This entry seeks a crystal with an ionisation energy of 7.04 eV, within 0.10 eV, among 14 films that contain sulfur. Each candidate is calculated in turn with HSE06@PBE, using GPAW. The geometries were taken from an earlier relaxation with PBE. The band gap of each candidate is known from earlier calculations and is listed below.

| candidate | crystal structure | film | band gap (eV) |
|---|---|---|---|
| MgS(001) | rock salt | 15.7 Å | 3.840 |
| Pb3SeS2(100) | Imm2 | 8.6 Å | 1.772 |
| AlGaS3(001) | C2/m | 20.6 Å | 2.310 |
| Na2SO4(001) | Fddd | 9.4 Å | 6.403 |
| CdSO4(100) | Pmn2_1 | 9.9 Å | 4.562 |
| BaS(001) | rock salt | 12.9 Å | 3.057 |
| Cd3Hg3Te2S4(11-20) | – | 7 Å, S at the surface | 1.113 |
| SnS(010) | Pnma | 8.1 Å | 1.626 |
| ZnS(11-20) | wurtzite | 7.7 Å | 3.752 |
| Li3PS4(100) | I-42m | 11.2 Å | 3.290 |
| Bi2SO2(101) | I4/mmm | 7.4 Å | 2.847 |
| MgPbSeS(11-20) | R3m | 4.0 Å | 3.287 |
| Mg3Zn3Se5S(010) | Cm | 18.5 Å | 2.883 |
| Sr3Cd3Ge3Te8S4(100) | – | 13 Å, S at the surface | 1.338 |

For films that contain sulfur, earlier calculations indicate that the ionisation energy is mostly higher where the band gap is larger. The selection of candidates follows this trend.

Cd3Hg3Te2S4(11-20) is taken first. Its ionisation energy is 6.03 eV. The value lies below the target, so Bi2SO2(101), whose band gap of 2.847 eV is larger, is calculated next, giving 5.56 eV. Bi2SO2(101) does not follow the expected tendency: its result moves away from the target, so factors other than the band gap play a part. With the result below the target, CdSO4(100) follows, having a band gap of 4.562 eV, which is larger. Its result is 8.98 eV. Linear estimation from the last two results points to a band gap near 3.589 eV. ZnS(11-20), whose band gap is 3.752 eV, is the closest left, and it gives 7.06 eV. That result is within the tolerance, and this crystal is therefore the one sought.